Among 12 crystals that contain indium, the aim is to find one whose elastic constant C11 is 111.7 GPa, within 10.0 GPa. Each candidate is calculated in turn with PET-OMat-S using UPET. The following values of volume per atom come from earlier calculations on the candidates.

\begin{tabular}{lrr}
\hline
candidate & structure & volume per atom (Å³) \\
\hline
In3Au & Pm-3n & 24.6 \\
InAu6Sn & Fm-3m & 19.4 \\
Ga2InAs3 & P3m1 & 25.8 \\
AlIn4P5 & R3m & 25.2 \\
AlGaIn2O6 & P-6m2 & 11.6 \\
InBAsP & R3m & 19.9 \\
InB2N3 & P3m1 & 8.9 \\
InBN2 & I-42d & 9.8 \\
Al4In2As5P & P3m1 & 20.0 \\
Sc4InN5 & I4/m & 11.8 \\
InMo7 & Im-3m & 16.3 \\
ScIn3C3 & P6\_3/mmc & 15.8 \\
\hline
\end{tabular}

For crystals that contain indium, earlier results suggest that the elastic constant C11 is mostly lower where the volume per atom is larger. The choice of candidates follows this trend. The search starts with InBN2, whose elastic constant C11 comes out as 389.8 GPa. The result is above the target. The next candidate, In3Au, has a larger volume per atom of 24.6 Å³ and gives 75.7 GPa. The result is below the target. The next candidate, Al4In2As5P, has a smaller volume per atom of 20.0 Å³ and gives 98.3 GPa. By a linear estimate from the last two results, the target lies near a volume per atom of 17.3 Å³. The closest remaining candidate is InMo7 (16.3 Å³), which gives 294.6 GPa. On a straight line through the two latest results, the target corresponds to a volume per atom near 19.7 Å³. Next is InBAsP, the closest of those left at 19.9 Å³. It gives 114.7 GPa. This is the crystal the search was looking for, found after five runs.